The search covered 14 crystals that contain nitrogen, and the aim was an elastic constant C13 of 100.30 GPa, within 7.00 GPa. The elastic constant C13 was obtained for each candidate in turn with PET-OMat-S in UPET 0.3.1. Values of the volume per atom, known for each candidate from earlier work, are given in the table below.

| candidate | structure | volume per atom (Å³) |
|---|---|---|
| SnC5N8 | I-4 | 9.03 |
| In4AsP2N | R3m | 24.48 |
| YAl4BN6 | P3m1 | 11.00 |
| HfTi2W3N6 | P3m1 | 10.34 |
| Ga2AsN | P-4m2 | 17.13 |
| Mn6FePtN2 | P4/mmm | 11.52 |
| HfSiN2 | P4/mmm | 11.25 |
| Ti2TaC2N | P-3m1 | 10.38 |
| CaZnIN | R3m | 19.85 |
| Hf8N5 | P-4m2 | 14.35 |
| Hf2TiCN2 | P3m1 | 11.31 |
| TiNbCN | P4/mmm | 10.61 |
| ZrGeN2 | R-3m | 13.22 |
| Ta3MoN2 | P3m1 | 13.26 |

Earlier results for crystals that contain nitrogen had shown that those with a larger volume per atom mostly had a lower elastic constant C13, and this guided the choice.

The first candidate was Mn6FePtN2, whose elastic constant C13 came out at 44.01 GPa. This was too low, so a crystal with a smaller volume per atom was taken next: HfTi2W3N6, whose volume per atom was 10.34 Å³. It gave 203.28 GPa. A linear estimate from the last two results placed the target near a volume per atom of 11.10 Å³. The closest remaining candidate was YAl4BN6, with 11.00 Å³, which gave 94.77 GPa. This crystal was therefore the one sought, and the search ended after three runs.